The question here is which isotropic strain gives Mo (bcc) a shortest interatomic distance of 2.810 Å, within 0.006 Å. It is answered by a series of PBE calculations in the unnamed code. Calculations are available only at the settings -2.5, -2, -1.5, -1, -0.5, 0, +0.5, +1, +1.5, +2, +2.5 and +3 %.

The initial run is made at 0 % and gives 2.738 Å.

The value so far is too low. Since stretching the lattice lengthens the bonds, the next run used +0.5 %, which gave 2.751 Å.

A linear estimate from the last two results places the target near +2.77 %. The closest setting that can be used is +3 %, and it yields 2.820 Å.

From the last two runs, a linear estimate puts the target at roughly +2.64 %. At +2.5 %, the nearest setting available, the result is 2.806 Å.

That result is within the tolerance, and the search is complete after four runs.